## Search among crystals of space group C2/m for a crystal with a given maximum zone-centre phonon frequency without LO shift

I want to find, among 11 crystals of space group C2/m, one with a maximum zone-centre phonon frequency without LO shift of 913 cm⁻¹, within 30 cm⁻¹. I compute the candidates one after another with SevenNet-l3i5 in SevenNet 0.13.0.

The table lists the known mean atomic mass of each candidate.

| candidate | mean atomic mass (u) |
|---|---|
| Sr4NbBiO8 | 55.74 |
| TaSbO5 | 54.67 |
| NbW3Si6Ge2 | 79.85 |
| Cd4PbS5 | 81.71 |
| Nb2O5 | 37.97 |
| Ti2TaNb2N5 | 53.25 |
| MnRu5Sn6 | 106.05 |
| CsSrFe4As4 | 74.36 |
| Sb4PClO4 | 61.75 |
| Sc5Al2Sb7 | 80.79 |
| Ta2Nb3C5 | 70.07 |

I guide the choice by a trend seen in earlier results for crystals of space group C2/m: those with a higher mean atomic mass mostly have a lower maximum zone-centre phonon frequency without LO shift.

The first candidate is CsSrFe4As4, which gives 280 cm⁻¹. Too low. The next candidate has a lower mean atomic mass: Ti2TaNb2N5 (53.25 u). The result is 575 cm⁻¹. The last value is too low. I continue with Nb2O5, whose mean atomic mass of 37.97 u is lower, and get 927 cm⁻¹. That matches the target of 913 cm⁻¹ within the tolerance, and I stop after three runs.